The aim was to find, among 11 crystals of space group P3m1, one whose band gap is 1.067 eV to within 0.100 eV, calculating candidates one after another with G0W0@PBE in ABINIT 10.8.3. The geometries used here come from earlier relaxations with PBE.

The table gives the known mean atomic mass of every candidate.

```
candidate  mean atomic mass (u)
Al3As2P                    43.6
Al2BSb2As                  63.9
MgHgS2                     72.3
AlInP2                     50.9
LaScO3                     46.4
LiAlO2                     16.5
Al2SbAs                    62.7
Sr3SnSe                    92.1
LiYSeO                     47.7
Mg3Te2Se                   67.8
ScAlN2                     25.0
```

Among crystals of space group P3m1, a higher mean atomic mass has mostly gone with a smaller band gap in earlier results, and this guides which candidate to try.

For Al2SbAs, the first candidate, the band gap is 0.730 eV. The value is below the target, and the next candidate therefore has a lower mean atomic mass. For LiYSeO, with 47.7 u, the result is 3.024 eV. The value is above the target, and the next candidate therefore has a higher mean atomic mass. For AlInP2, with 50.9 u, the result is 2.133 eV. Taken together, the results so far and the rule guiding the search place the wanted crystal at a mean atomic mass between 50.9 u and 62.7 u, but none of the remaining untried candidates falls in that range. The closest result was that of Al2SbAs, at 0.730 eV, so the search ends here after three runs without a match.